Which of 11 crystals of three elements has an effective electron mass of 0.102 mₑ, within 0.020 mₑ? The effective electron mass is computed one candidate at a time with optB88-vdW in SIESTA 5.4.2. Relaxation was done separately, with PBE. Earlier calculations give the minimum direct gap of each candidate:

```
candidate,minimum direct gap (eV)
Al3InO6 (R3),3.615
AlInP2 (P3m1),1.295
Ga4InN5 (R3m),0.628
Sc4In3N7 (C2/m),1.726
Y4AlN5 (R-3m),1.029
LiGaS2 (R3m),0.633
HfSiC2 (P3m1),0.980
ZrSi2O6 (C222),5.191
Al5GaN6 (P31m),3.820
GaInP2 (P3m1),0.576
Al3P3N8 (R-3m),0.590
```

Among crystals of three elements, those with a larger minimum direct gap have mostly had a larger effective electron mass in earlier results. That guides which candidate to try.

Starting with Al5GaN6: 0.301 mₑ.

Above the target. A smaller minimum direct gap is tried with Sc4In3N7 (1.726 eV), which gives 0.898 mₑ.

That went against the rule of thumb: Sc4In3N7 is further from the target, so more than the minimum direct gap matters. Since the value is too high, the next candidate is GaInP2, whose minimum direct gap is smaller (0.576 eV). Result: 0.067 mₑ.

Joining the last two results by a straight line, the target falls at a minimum direct gap of about 0.624 eV. Next is Ga4InN5, at 0.628 eV: 0.102 mₑ.

This crystal fits, so the search stops.